At which pressure does the maximum atomic spin moment of FeCo (CsCl type) come to 2.60 μB, within 0.01 μB? This is determined by calculations with PBEsol in VASP 6.6.1. The available settings are limited to 0, 3, 6 and 12 GPa, and no runs are possible in between.

The initial calculation is made at 0 GPa and returns 2.68 μB. Setting 6 GPa was chosen next. The first run, at the end of the available range, had given a value above the target, which leaves only settings on one side. The run with 6 GPa gives 2.64 μB. By a linear estimate the target lies at about 12.0 GPa. The nearest setting, 12 GPa, is run next and gives 2.60 μB. This agrees with the target within tolerance, which ends the search.